Target band gap for AlGaO3 (C2/m): search over biaxial strain in the (001) plane

At which biaxial strain in the (001) plane does the band gap of AlGaO3 (C2/m) reach 6.17 eV, within 0.02 eV? Calculations with GLLB-SC in GPAW answer this. Structure relaxation was done separately, with PBEsol. Calculations can be run at -3, -2, -1 and 0 % and at no other settings.

A first run at 0 % yields 6.10 eV. The value from the first run, made at an end of the range, is too low. The settings left all lie on one side. The next run uses -2 % and yields 6.32 eV.

A straight line through the last two runs reaches the target at about -0.6 %. The nearest available setting, -1 %, gives 6.22 eV. Between -1 % and 0 %, two neighbouring settings, the result passes 6.17 eV without either run falling within the tolerance. The best available setting is -1 %, with 6.22 eV, and a linear estimate puts the target at about -0.6 %.